This section searches 9 crystals that contain iridium for a net spin moment per atom of 0.60 μB, with a tolerance of 0.04 μB. Each candidate is calculated in turn with LDA using Quantum ESPRESSO. Structural relaxation preceded these calculations and was performed with PBE. The table below lists the density of states near the Fermi level of every candidate, taken from earlier calculations.

| candidate | DOS within 0.2 eV of the Fermi level (states/eV per atom) |
|---|---|
| Co5Ir (Amm2) | 1.10 |
| Co2RhIr (R-3m) | 1.49 |
| TiIrO3 (R3c) | 0.96 |
| Sr2CoIrO6 (I4/m) | 0.55 |
| Co2Ir (I4/mmm) | 1.43 |
| Co2IrRu (C2/m) | 1.46 |
| Sr2PdIrO6 (I4/m) | 0.65 |
| FeNiIr2 (P4/mmm) | 1.31 |
| Fe3Ir3AsP2 (Pm) | 0.57 |

Earlier results for crystals that contain iridium show that those with a higher density of states near the Fermi level mostly have a larger net spin moment per atom. This guides the choice of candidates.

The calculation for Fe3Ir3AsP2, taken first, yields 0.68 μB. To bring the value down, the next candidate is Sr2CoIrO6, with a lower density of states near the Fermi level of 0.55 states/eV per atom. Its result is 0.58 μB. This crystal fulfils the condition, which concludes the search.